The search asks which of 12 crystals that contain cobalt has a density of 6.9 g/cm³, within 0.2 g/cm³. The density is calculated with PET-OMat-S in UPET 0.3.1, one candidate at a time.

Before any calculation of the target property, the mean atomic mass of every candidate was already available, as listed below.

<table>
<tr><th>candidate</th><th>structure</th><th>mean atomic mass (u)</th></tr>
<tr><td>Co3Ni2Ru</td><td>P3m1</td><td>65.9</td></tr>
<tr><td>Fe3Co2Pt3</td><td>P-4m2</td><td>108.8</td></tr>
<tr><td>CoNiCu2</td><td>P4mm</td><td>61.2</td></tr>
<tr><td>MnFe2Co7</td><td>P3m1</td><td>57.9</td></tr>
<tr><td>Fe5Co3Pt2</td><td>R-3m</td><td>84.6</td></tr>
<tr><td>Co7Au2Sn3</td><td>P3m1</td><td>96.9</td></tr>
<tr><td>CoMo</td><td>CsCl type</td><td>77.4</td></tr>
<tr><td>Li2TaCo3O8</td><td>R-3m</td><td>35.7</td></tr>
<tr><td>AlCo2</td><td>P-3m1</td><td>48.3</td></tr>
<tr><td>Fe5CoPd3Rh</td><td>P4mm</td><td>76.0</td></tr>
<tr><td>MnFe2CoB4</td><td>Pm</td><td>33.6</td></tr>
<tr><td>TiCoSi</td><td>Pnma</td><td>45.0</td></tr>
</table>

The choice of candidates followed a trend seen in earlier results for crystals that contain cobalt, where a higher mean atomic mass mostly comes with a higher density.

For MnFe2Co7, the first crystal tried, the result is 9.0 g/cm³. To bring the value down, the search turns to Li2TaCo3O8, which has a lower mean atomic mass of 35.7 u. Its result is 6.0 g/cm³. According to a linear estimate based on the last two results, a mean atomic mass of about 42.4 u should meet the target. Of the remaining candidates, TiCoSi lies closest at 45.0 u, and the calculation returns 5.7 g/cm³. With TiCoSi, the result moved the wrong way despite the rule of thumb, so other factors besides the mean atomic mass play a part. The search is continued. Being below the target, this calls for a higher mean atomic mass. The next candidate is therefore AlCo2, whose mean atomic mass of 48.3 u leads to 7.0 g/cm³. With this the search ended, since this crystal meets the target of 6.9 g/cm³, after four runs in total.